Setting the volume per atom of MgGeN2 (R3m) by adjusting the biaxial strain in the (0001) plane

The volume per atom of MgGeN2 (R3m) should come to 11.731 Å³, within 0.040 Å³. Runs with LAK in VASP 6.6.1 search for the biaxial strain in the (0001) plane that gives it. Settings are limited to -2, -1, 0, +1 and +2 %.

At +1 %, the first run gives 12.310 Å³. The current result is too high. This points to 0 %, because stretching a crystal usually gives it more volume, and the run at 0 % gives 12.110 Å³.

The linear estimate from the last two runs is about −1.9 %, so the next run is at −2 %, the nearest setting: 11.714 Å³. This is within tolerance of the target, so the search ends.